**Finding the strain along [1-100] under uniaxial stress that gives C (R-3m) the right volume per atom**

The aim here is to find the strain along [1-100] under uniaxial stress at which the volume per atom of C (R-3m) reaches 9.00 Å³, within 0.01 Å³. Calculations with rev-vdW-DF2 in Quantum ESPRESSO 7.5 provide the answer. Because runs can only be performed at -0.5, 0, +0.5 and +1 %, the question comes down to choosing among these settings.

To begin with, a run at +1 % gives 9.04 Å³. So far the result is too high. Physics offers a guide here: stretching a crystal usually gives it more volume. Following that hint, the next run uses +0.5 % and yields 9.00 Å³. This is within the tolerance of the target value, so no further runs are needed.